**Setting the density of GaIn2N3 (P3m1) by variation of biaxial strain in the (0001) plane**

Target for this series: a density of 7.14 g/cm³ for GaIn2N3 (P3m1), within 0.02 g/cm³, by adjusting the biaxial strain in the (0001) plane. Calculations are done with PBEsol in VASP 6.6.1. No settings other than -4.5, -3, -1.5 and 0 % could be computed in this series.

The series began at 0 %, with a result of 6.70 g/cm³. Since the value so far is too low and stretching a crystal usually lowers its density, the search continued with −1.5 %. This run gave 6.83 g/cm³. The last two results, joined by a straight line, indicate roughly −5.1 %. At −4.5 %, the closest setting, the result was 7.13 g/cm³. This result falls within the accepted tolerance around the target of 7.14 g/cm³. No further setting was tested.

The following table lists the runs in the order of their execution.

| strain (%) | density (g/cm³) |
|---|---|
| 0 | 6.70 |
| −1.5 | 6.83 |
| −4.5 | 7.13 |